Calculations with GPAW at the r2SCAN+D3(BJ) level are used to find the pressure at which AlB7N8 (Cm) has a band gap of 2.13 eV ± 0.02 eV. Runs exist for 0, 1, 2 and 4 GPa only. Other settings are not covered.

At 0 GPa, the first calculation yields 2.24 eV. Result of the first run, at an extreme setting: too high. Settings on one side are therefore excluded, and 2 GPa is run next. It gives 2.08 eV. Fitting a straight line to the last two results puts the target near 1.4 GPa. The run at 1 GPa, the closest available setting, gives 2.16 eV. No setting reaches the target. 1 GPa and 2 GPa are neighbouring settings whose results bracket 2.13 eV, but neither lies within the tolerance. The closest is 1 GPa, with 2.16 eV. Linear interpolation between the two results reaches 2.13 eV at about 1.4 GPa.